Calculations with PBEsol in Quantum ESPRESSO 7.5 show at which strain along [001] under uniaxial stress the volume per atom of Zr2TiPdSi4 (Pm) comes to 15.970 Å³, within 0.010 Å³. Only the settings 0, +1.5, +3 and +4.5 % are available for runs.

The first run, at 0 %, gives 15.812 Å³. The value so far is too low. It is known that stretching a crystal usually gives it more volume. The next run therefore used +1.5 % and gave 15.893 Å³. The last two runs define a straight line. It meets the target near +2.9 %. The nearest setting we can use is +3 %, which gives 15.972 Å³. This is within the tolerance, and the search ends.